Among 10 films with (11-20) faces, a crystal with a surface energy of 0.35 J/m², within 0.03 J/m², is sought. The candidates are calculated individually with SevenNet-l3i5 in SevenNet 0.13.0. The table below lists the mean nearest-neighbour distance of each candidate, taken from previous calculations.

\begin{tabular}{lrrr}
\hline
candidate & crystal structure & film & mean nearest-neighbour distance (Å) \\
\hline
AlGaAg2O4(11-20) & P-3m1 & 6.0 Å & 1.9101 \\
GaSb(11-20) & wurtzite & 10.8 Å & 2.6496 \\
Ga4As3P(11-20) & R3m & 6.0 Å & 2.4216 \\
AlInO3(11-20) & R3c & 10.3 Å & 1.9244 \\
AlAgO2(11-20) & R-3m & 5.8 Å & 1.8890 \\
NbVC(11-20) & P3m1 & 6.0 Å & 2.0082 \\
NiS(11-20) & R3m & 9.4 Å & 2.2050 \\
MgSnAs2(11-20) & R3m & 8.7 Å & 2.5877 \\
Ga5BiSb4(11-20) & R3m & 8.9 Å & 2.6656 \\
MgZnO2(11-20) & R3m & 6.5 Å & 1.9258 \\
\hline
\end{tabular}

For films with (11-20) faces, previous results indicate that the surface energy is mostly lower where the mean nearest-neighbour distance is larger. The choice of candidates is guided accordingly.

The first candidate is Ga4As3P(11-20), with a surface energy of 0.62 J/m². The result is too high, so a crystal with a larger mean nearest-neighbour distance is taken next: MgSnAs2(11-20), with a mean nearest-neighbour distance of 2.5877 Å. It gives 0.40 J/m². A linear estimate places the target at a mean nearest-neighbour distance of about 2.6254 Å. The closest remaining choice, GaSb(11-20) with 2.6496 Å, returns 0.39 J/m². The last value being too high, Ga5BiSb4(11-20) follows, with a larger mean nearest-neighbour distance of 2.6656 Å. It returns 0.36 J/m². This crystal therefore meets the requirement, and the search concludes after four runs.